This section finds the pressure giving TaS2 (CdI2 type) a mean nearest-neighbour distance of 2.457 Å, within 0.001 Å, using PBE+D3(BJ) calculations in VASP. Calculations are available only at 0, 2, 4 and 8 GPa.

At 0 GPa, the first calculation yields 2.466 Å. The current value is too high. Since pressure usually brings the atoms closer together, the next setting is 4 GPa, which gives 2.451 Å. The last two runs, joined by a straight line, give an estimate of 2.4 GPa. At 2 GPa, the nearest setting available, the result is 2.458 Å. The result matches 2.457 Å within the tolerance. The search ends after three runs.